The task: find the pressure that gives GaAlP2 (R3m) a lattice parameter a of 3.790 Å, within 0.004 Å. We use revPBE+D3(BJ) in CP2K. Only the settings 0, 1.5, 3 and 6 GPa are available for a run, and the search stays within them.

Starting at 0 GPa, we find 3.828 Å.

So far the value is too high. We know that pressure usually shortens the lattice parameters. This points to 3 GPa as the next setting, and it yields 3.789 Å. With this value inside the tolerance, no further run is needed.